Determination of the biaxial strain in the (010) plane that gives Ta2PN2Cl (Pc) the required strain normal to the plane

This section describes a search for the biaxial strain in the (010) plane that brings the strain normal to the plane of Ta2PN2Cl (Pc) to −0.697 %, within 0.100 %. All runs use PET-MAD-S 1.6 in UPET. Runs can be carried out at -2, -1, +1 and +2 % only.

Starting at −2 %, the value obtained is 1.422 %. With the value too high, the relation that a crystal that is stretched in a plane usually gets thinner across it determines the side on which to continue. The run at +1 % returns −0.630 %. The result matches the target within the tolerance, and the workflow stops after two runs.